Among 11 crystals that contain germanium, a crystal with a mean nearest-neighbour distance of 1.79 Å, within 0.04 Å, is sought. Each mean nearest-neighbour distance comes from a SevenNet-l3i5 calculation in SevenNet, done one candidate after another.

For every candidate, the mean atomic mass is known in advance:

| candidate | mean atomic mass (u) |
|---|---|
| FeCo3Ge (Cmcm) | 61.1 |
| VAl2Ge (P4/mmm) | 44.4 |
| Sc2NiGeN4 (P-6m2) | 34.7 |
| Zn2Si2GeO8 (C2/m) | 29.8 |
| Hf2SiGeO8 (I-4) | 48.8 |
| Ir2SiGe (Pmn2_1) | 121.3 |
| SiGeSn4O8 (P3m1) | 50.3 |
| W3MoSi7Ge (Cm) | 76.4 |
| Hf3Ge3N8 (R-3m) | 61.8 |
| Ge3Bi2Te3Se3 (C2/m) | 114.1 |
| HfTiSiGeO8 (I-4m2) | 37.9 |

The choice is guided by earlier results for crystals that contain germanium: those with a higher mean atomic mass mostly have a larger mean nearest-neighbour distance.

The first candidate is Hf3Ge3N8, with a mean nearest-neighbour distance of 1.99 Å.

Since the result is too high, Hf2SiGeO8 is chosen for its lower mean atomic mass (48.8 u). It gives 1.80 Å.

This matches the target of 1.79 Å within the tolerance, and after two runs the crystal sought has been found.